# Dependence of the minimum direct gap of ZnSnO3 (R-3) on the thickness of a film with (0001) faces

At what thickness of a film with (0001) faces does the minimum direct gap of ZnSnO3 (R-3) come to 2.396 eV, within 0.040 eV? To find out, calculations were run with PBE in GPAW. Calculations are available only at the settings 4.8, 9.5, 14.3 and 19.1 Å.

The first run, at 14.3 Å, gives 1.731 eV.

The first result falls short of the target. To learn which way the value changes, a second run is made at 19.1 Å, and it yields 1.621 eV.

The value moved away from the target. The search therefore turns to the other side, and a run at 4.8 Å gives 2.379 eV.

Since this value is within the tolerance of the target value, no further runs are needed.